Calculations with PBE in VASP 6.6.1 are used to find the strain along [001] under uniaxial stress at which the volume per atom of MnCoNi3Pd3 (P4mm) equals 13.086 Å³ to within 0.006 Å³. Within this work, runs are possible at -2, -1, 0, +1 and +2 % and at no other settings.

The first run, at 0 %, gives 13.012 Å³. It is known that stretching a crystal usually gives it more volume. With the present value too low, the next run therefore uses +1 %, which yields 13.045 Å³.

Drawing a straight line through the last two results puts the target at about +2.2 %, so the next run is at +2 %, the nearest setting available. It gives 13.084 Å³. The tolerance is satisfied at this point, which concludes the search.